**Adjusting biaxial strain in the (001) plane to reach a chosen quasiparticle mass enhancement in CoNi7 (Fm-3m)**

For CoNi7 (Fm-3m), I searched for the biaxial strain in the (001) plane that brings the quasiparticle mass enhancement to 2.44 ± 0.01. All runs used PBEsol+DMFT in w2dynamics. All structures used here had first been relaxed with PBEsol. The calculations assume a paramagnet at 600 K. My runs are restricted to a fixed set of settings, namely -1.5, -1, -0.5 and 0 %.

The first run, at 0 %, gave 2.53. Because the first result was too high at the extreme setting, only one side of the range is left to search. I took -0.5 % next and obtained 2.47.

I continued in the same direction to -1.5 %, since the previous step had not gone far enough. It gave 2.41. The linear estimate from the two latest runs is -1.00 %. Taking the nearest setting, -1 %, I obtained 2.44. The result lies within the tolerance of the target, so no further runs are needed.